## Target band gap within crystals that contain hafnium

Target: a band gap of 4.65 eV, within 0.20 eV, among 10 crystals that contain hafnium. Candidates are run one by one with PBEsol in ABINIT. The structures used here were relaxed with PBE in advance. The table gives the known mean atomic mass for every candidate.

| candidate | structure | mean atomic mass (u) |
|---|---|---|
| ZrHfTiNi3Sn3 | Cm | 94 |
| HfTi2SnS8 | C222 | 54 |
| HfSiO4 | I4_1/a | 45 |
| HfCo2PdSi4 | Pm | 64 |
| Ba2HfTiO6 | P4/mmm | 60 |
| ZrHfO4 | P-4m2 | 56 |
| Hf5Al2C3 | R-3m | 98 |
| BaSrHf2O6 | P4/mmm | 68 |
| BaCaHf2O6 | P4/mmm | 63 |
| HfSiO4 | Cmmm | 45 |

Guide for crystals that contain hafnium, from earlier results: a higher mean atomic mass mostly comes with a smaller band gap. Calculated first, ZrHfTiNi3Sn3 has a band gap of 0.43 eV. That is too low, so a crystal with a lower mean atomic mass is next: HfTi2SnS8, at 54 u. It gives 0.26 eV. For HfTi2SnS8, the result moved away from the target. Mean atomic mass does not tell the whole story, so the search continues. To bring the value up, HfSiO4 (I4_1/a) follows, whose mean atomic mass of 45 u is lower. Result: 4.78 eV. That matches the target of 4.65 eV, so this is the crystal sought. The search ends after three runs.